I looked among 12 crystals of space group I4/mmm for a maximum zone-centre phonon frequency without LO shift of 115 cm⁻¹, within 20 cm⁻¹. The maximum zone-centre phonon frequency without LO shift was calculated for one candidate after another, with PBEsol in GPAW. For each candidate, the bulk modulus is already known from earlier calculations. I collect these values in the following table.

```
candidate  bulk modulus (GPa)
NiCuSn                    140
Zr2VN3                    250
Cu2CN2                    118
CaAl2                      43
Ti3VC4                    283
NbMo2                     246
K6SeS2                     20
Ga3SbS4                    72
V2In                      147
Cs5Sr2Sb3                  15
Ag3IBr2                    52
MgPb2SeS2                  57
```

For crystals of space group I4/mmm, earlier results indicate that a higher bulk modulus mostly goes with a higher maximum zone-centre phonon frequency without LO shift, and I chose the candidates with this in mind.

I started with K6SeS2, which gives 205 cm⁻¹. Since the result is too high, the next candidate has a lower bulk modulus. I chose Cs5Sr2Sb3 (15 GPa), which gives 121 cm⁻¹. This crystal meets the target of 115 cm⁻¹, and I ended the search here.